### Screening crystals that contain lutetium by band gap

Which of 10 crystals that contain lutetium has a band gap of 4.765 eV, to within 0.200 eV? The band gap is calculated for one candidate at a time, with PBEsol in GPAW 26.7.0.

Earlier calculations have already provided the mean nearest-neighbour distance for all the candidates, which are listed here.

| candidate | mean nearest-neighbour distance (Å) |
|---|---|
| LuBi2IO4 (P4/mmm) | 2.4122 |
| LuZnSn (half-Heusler) | 2.7802 |
| LaLuSi2O7 (C2) | 1.7577 |
| LuWAs3 (R-3c) | 2.5613 |
| LuCuIN (P3m1) | 2.1659 |
| LuPO4 (I4_1/amd) | 1.6718 |
| LaLu2AlO6 (I4/m) | 2.0048 |
| LaLuGa2S6 (P4/mmm) | 2.5110 |
| LiLuCu2 (Heusler) | 2.7639 |
| LaLuO3 (Pnma) | 2.2294 |

In earlier results for crystals that contain lutetium, crystals with a larger mean nearest-neighbour distance have usually had a smaller band gap. The search makes use of this trend.

1. The search begins with LaLu2AlO6, for which the result is 1.907 eV.
2. To bring the value up, we pick a crystal with a smaller mean nearest-neighbour distance: LuPO4, at 1.6718 Å. This gives 5.986 eV.
3. A linear estimate from the last two results suggests a mean nearest-neighbour distance of about 1.7715 Å. Among those left, LaLuSi2O7 is nearest, with 1.7577 Å. Its result is 4.668 eV.

The target of 4.765 eV is met within the tolerance, so this is the crystal we wanted.